# Finding the biaxial strain in the (0001) plane that gives ZrN (NiAs type) the wanted in-plane stress

Using PBEsol in GPAW, we look for the biaxial strain in the (0001) plane at which ZrN (NiAs type) reaches an in-plane stress of 8.08 GPa, allowing 2.00 GPa either way. Runs can only be done at the following settings: -3, -1.5, +1.5 and +3 %.

We start at +3 % and get 16.60 GPa.

Given that more stretching needs more tensile stress, and with the last value too high, the search moves on to -1.5 %. That run gives -9.25 GPa.

Drawing a straight line through the last two results puts the target near +1.5 %. We run the closest setting, +1.5 %, and get 8.63 GPa.

With that, the result is inside the tolerance and no further runs are needed.